## Matching a set formation energy among crystals of space group Cm that contain oxygen

Goal: find which of 11 crystals of space group Cm that contain oxygen has a formation energy of -2.5283 eV/atom, within 0.0900 eV/atom. The formation energy is calculated for one candidate at a time with HSE06 in the unnamed plane-wave code. Each candidate is listed with its mean atomic mass, which is already known.

| candidate | mean atomic mass (u) |
|---|---|
| Cu2GeO3 | 41 |
| BaSr3CaO5 | 52 |
| Mg2ZrTi3O10 | 28 |
| Gd3GaO6 | 64 |
| Ba2Sr2CaO5 | 57 |
| Zn3CdHg2O6 | 67 |
| Sc2GeSnO7 | 36 |
| Ba3SrCaO5 | 62 |
| Mg2Zr3TiO10 | 33 |
| ZnCd3Hg2O6 | 75 |
| Ca3NbVO8 | 30 |

The choice follows earlier results for crystals of space group Cm that contain oxygen: those with a higher mean atomic mass mostly have a higher formation energy as well. Starting with Zn3CdHg2O6: -0.9298 eV/atom. Since the value is too high, Cu2GeO3 is tried next for its lower mean atomic mass of 41 u. It gives -0.8282 eV/atom. The result for Cu2GeO3 moved away from the target, against the rule of thumb, so the mean atomic mass is not all that counts. The search goes on. Since the value is too high, Mg2ZrTi3O10 is tried next for its lower mean atomic mass of 28 u. It gives -3.1935 eV/atom. Following a straight line through the last two results, a mean atomic mass of about 32 u should fit. Mg2Zr3TiO10, with 33 u, is the nearest remaining and gives -3.3013 eV/atom. Mg2Zr3TiO10 breaks the rule of thumb: its result lies further from the target. The mean atomic mass does not settle everything, and the search continues. To raise the result, the next crystal has a higher mean atomic mass: Sc2GeSnO7, at 36 u. Its calculation gives -2.5806 eV/atom. That matches the target of -2.5283 eV/atom within the tolerance. Search done after five runs.